Search over biaxial strain in the (0001) plane for a target mean nearest-neighbour distance in MoS2 (P6_3/mmc)

For MoS2 (P6_3/mmc), the biaxial strain in the (0001) plane is adjusted until the mean nearest-neighbour distance comes to 2.393 Å, within 0.001 Å. The mean nearest-neighbour distance is calculated with LDA in CP2K. Runs are available only at 0, +1.2, +2.4 and +3.6 %.

Run one is at 0 % and gives 2.386 Å. The last result was too low. The next setting was chosen on the side indicated by a known effect. That effect is that stretching a crystal usually moves its atoms apart. With +1.2 %, the value is 2.394 Å. The search finished after two runs. The last result is within the tolerance. The runs, interpolated, reach exactly 2.393 Å at about +1.05 %.